The volume per atom of Zn2CdS3 (I-4m2) is calculated at several values of biaxial strain in the (001) plane with r2SCAN in GPAW 26.7.0, until it reaches 21.48 Å³ to within 0.02 Å³. The settings open to calculation are limited to 0, +0.75, +1.5 and +2.25 %.

At 0 %, the first calculation gives 21.25 Å³. At this stage the result is too low. It is known that stretching a crystal usually gives it more volume, so the search moved to +0.75 %, which gave 21.37 Å³.

The last two runs, joined by a straight line, reach the target at approximately +1.44 %. The next run is therefore at +1.5 %, which gives 21.48 Å³. This meets the target within the tolerance, so the search is complete after three runs.